Calculations with r2SCAN+rVV10 in VASP serve to locate the pressure at which SiPbC2 (Pmm2) reaches a lattice parameter a of 2.6628 Å, within 0.0004 Å. Only the settings 0, 0.5, 1, 1.5 and 2 GPa were available for the runs.

The search begins at 0 GPa, with a result of 2.6710 Å. It is known that pressure usually shortens the lattice parameters. With the current value too high, this points to 1 GPa, and the result there is 2.6667 Å.

Linear estimation from the last two runs gives about 1.91 GPa. At 2 GPa, the closest setting available, the result is 2.6627 Å. This is within the tolerance, and the search ends after three runs.